The question is at which share of Ir replaced by Se the lattice parameter a of IrO2 (rutile) reaches 4.53 Å, within 0.01 Å. Calculations with r2SCAN in the unnamed plane-wave code answer it. Each run must use one of the settings 0, 6.25, 12.5 and 25 %.

Run one is at 0 %. It gives 4.49 Å. The opening run used the extreme setting at one end. Its value lay below the target. The remaining candidates all lie on one side of it. Of these, 6.25 % comes next. It yields 4.50 Å. By a linear estimate, the target lies near 25.0 %. The next run uses 25 %, which is nearest. It gives 4.53 Å. This value counts as a match for the target of 4.53 Å. The search ends here.

The runs are summarized below. The rows follow the sequence of calculations.

| share replaced (%) | a (Å) |
|---|---|
| 0 | 4.49 |
| 6.25 | 4.50 |
| 25 | 4.53 |